### Locating the biaxial strain in the (001) plane that yields a desired minimum direct gap for LiInO2 (I4_1/amd)

This section locates the biaxial strain in the (001) plane at which the calculated minimum direct gap of LiInO2 (I4_1/amd) equals 2.91 eV, within 0.02 eV. All runs use SCAN in VASP 6.6.1. Prior relaxation of the structures used PBEsol. The accessible settings are restricted to 0, +1.2, +2.4 and +3.6 %.

The first run, at 0 %, gives 3.13 eV. The first run used a setting at one end of the available range and gave a value above the target, so only settings on one side remain. The next run, at +2.4 %, gives 2.97 eV. From a straight line through the last two runs, the target lies near +3.3 %. Running at the nearest setting, +3.6 %, yields 2.88 eV. Neither +2.4 % nor +3.6 %, which are neighbours in the set of available settings, reaches the target of 2.91 eV within the tolerance, although their results lie on opposite sides of it. +3.6 % gives the closest value, 2.88 eV. A linear estimate places the target at roughly +3.2 %.